For ZnH2O2 (single layer), the question is which biaxial strain in its plane brings the electron affinity to 1.188 eV within 0.004 eV. Calculations with r2SCAN in the unnamed code were used to find out. For this part of the report, the only settings that could be modelled were 0, +0.5, +1 and +2 %.

At 0 %, the first calculation gives 1.109 eV. The first run used the setting at one end of the available range, and the value it gave was too low. This meant that only the settings on one side of it were left to try, so the next run used +0.5 %, which gave 1.127 eV.

The last two runs, joined by a straight line, point to about +2.19 %. At +2 %, the closest setting to that, the value is 1.189 eV. As this falls within the tolerance, no further runs were needed.

The following table brings together all of the runs, listed in the order they were completed.

```
strain (%)  electron affinity (eV)
0                            1.109
0.5                          1.127
2                            1.189
```